# Search over pressure for a target change in volume per atom of AlBN2 (Pmm2)

For AlBN2 (Pmm2), the question was at which pressure its change in volume per atom would equal -6.57 %, within 0.30 %. It was answered with r2SCAN+rVV10 calculations run in the unnamed plane-wave code. The calculations could be set up only at the following settings: 1.5, 3, 4.5 and 6 GPa.

A first run was made at 6 GPa, giving -10.69 %. Starting from an extreme setting gave a value that was too low. With every remaining setting on one side, 4.5 GPa was tried next, and the result was -8.78 %.

A straight line through the last two runs reached the target at about 2.8 GPa. The nearest available setting was 3 GPa, which gave -6.52 %. This met the target within the tolerance. In all, three runs were made.